Biaxial strain in the (001) plane required for a given minimum direct gap of MgS (rock salt)

This section determines, by PBE calculations in Quantum ESPRESSO, the biaxial strain in the (001) plane that brings the minimum direct gap of MgS (rock salt) to 3.714 eV within 0.020 eV. Before the calculations reported here, each structure was relaxed using PBEsol. The set of permitted settings is restricted to -1.5, -0.75, 0, +0.75 and +1.5 %.

The first run, at 0 %, gives 3.831 eV. This is too high. A single run does not show the direction of change, so a second run is made at -1.5 %, giving 3.946 eV.

A straight line through the last two runs reaches the target at about +1.53 %. The nearest available setting is +1.5 %, which gives 3.624 eV. A straight line through the two most recent runs puts the target at roughly +0.66 %. The next run uses +0.75 %, the closest possible setting, and yields 3.727 eV. The result lies within the tolerance, so the search ends here.

Every run from the preceding description appears in the table below, in sequence.

\begin{tabular}{lr}
\hline
strain (\%) & minimum direct gap (eV) \\
\hline
0 & 3.831 \\
-1.5 & 3.946 \\
1.5 & 3.624 \\
0.75 & 3.727 \\
\hline
\end{tabular}